We sought the biaxial strain in the (001) plane at which the in-plane stress of TiN (rock salt) reaches 7.261 GPa, within 0.800 GPa, using PBE calculations in VASP 6.6.1. Within this study, runs can be made at -1.5, -0.75, +0.75 and +1.5 % and at no other setting.

Starting from +0.75 %, we obtain 4.564 GPa. At this stage the result was too low. It is known that more stretching needs more tensile stress, so +1.5 % was chosen next, giving 8.775 GPa. Between the adjacent settings +0.75 % and +1.5 % the result passes through the target of 7.261 GPa, yet neither falls within the tolerance. +1.5 % gives the nearest value, 8.775 GPa. Interpolating linearly, the target would be met at about +1.23 %.